At which strain along a shortest lattice vector under uniaxial stress does AlN (single layer) have a mean nearest-neighbour distance of 1.7893 Å? A deviation of up to 0.0007 Å is accepted. The search uses PBEsol calculations run in VASP 6.6.1. Only the settings -1.6, -0.8, 0, +0.8 and +1.6 % are available for runs.

A first run at 0 % gives 1.7982 Å.
Status: the value is too high. Known relation: stretching a crystal usually moves its atoms apart. Next setting: −0.8 %. Result: 1.7937 Å.
By a straight line through the last two points, the target lies near −1.58 %. −1.6 % is the nearest setting available. It yields 1.7892 Å.
This value is within the tolerance around the target of 1.7893 Å. The search is complete after three runs.

The table below lists all runs described above, in the order in which they were made.

| strain (%) | mean nearest-neighbour distance (Å) |
|---|---|
| 0 | 1.7982 |
| −0.8 | 1.7937 |
| −1.6 | 1.7892 |